For LiHF2 (R-3m), we are looking for the biaxial strain in the (0001) plane that gives a static permittivity of 10.1 within 0.1. Each run is a PBE calculation in VASP. We can carry out the calculations at -2, -1, 0, +1 and +2 %, and at no other settings.

At 0 %, the starting point, the result is 9.3. This falls short of the target, and a single run gives no direction, so we added a run at −1 %. The result is 9.1. Wrong direction. Switching to the other side, at +1 %, we get 9.7. From the last two points, a straight line hits the target at roughly +2.3 %. The closest setting on offer is +2 %, with a result of 10.1. We are now within the tolerance of the target, so no further runs are needed. In total the search took four runs.

All runs from this round are collected below, oldest first.

| strain (%) | static relative permittivity |
|---|---|
| 0 | 9.3 |
| −1 | 9.1 |
| 1 | 9.7 |
| 2 | 10.1 |